The hunt through crystals of three elements for a given effective electron mass

The goal is a crystal with an effective electron mass of 1.0 mₑ, within 0.1 mₑ, from a pool of 9 crystals of three elements. Calculations with PBE, run in CP2K, check the candidates one by one. These calculations start from structures that had already been relaxed with r2SCAN. Each candidate's band gap has been calculated before. The values are as follows.

| candidate | band gap (eV) |
|---|---|
| Ta5NbO15 (P1) | 2.893 |
| GaIn4P5 (R3m) | 0.468 |
| LuTaO4 (P2/c) | 4.102 |
| Na3VO4 (I-42m) | 3.935 |
| K3NbSe4 (R3c) | 1.738 |
| Y2Mg3As4 (P-43m) | 1.333 |
| Y2Mg3Bi4 (P-43m) | 0.897 |
| Si3GeO8 (Fmm2) | 4.921 |
| AlBP2 (P3m1) | 0.595 |

Among crystals of three elements, a larger band gap has mostly gone with a larger effective electron mass in earlier results, and the search uses this to pick candidates. The first candidate is Ta5NbO15, with an effective electron mass of 2.7 mₑ. That is too high, so the next candidate should have a smaller band gap: AlBP2, at 0.595 eV. It gives 0.4 mₑ. A straight-line estimate from the last two runs calls for a band gap of around 1.194 eV. Next comes Y2Mg3As4, the nearest remaining candidate at 1.333 eV, which gives 0.4 mₑ. The value is below the target, so the next choice is K3NbSe4, with a larger band gap of 1.738 eV, and it gives 1.0 mₑ. That matches the target of 1.0 mₑ within the tolerance, so the search ends with this crystal.